We sought the share of Zn replaced by Mg at which the density of ZnSe (wurtzite) reaches 4.816 g/cm³ to within 0.100 g/cm³, using PET-OMAD-S calculations in UPET. Runs are available at 0, 25, 50, 75 and 100 % and at no other settings.

We began at 0 %, which yielded 5.357 g/cm³.

An extreme setting was used for the first run, and its value exceeded the target. The remaining candidates therefore all lay to one side of it. Moving to 25 % gave 4.779 g/cm³.

The result is within the tolerance, and no further runs were needed. In total the search took two runs.

Interpolating the results, a value of exactly 4.816 g/cm³ would be expected at approximately 23.4 %.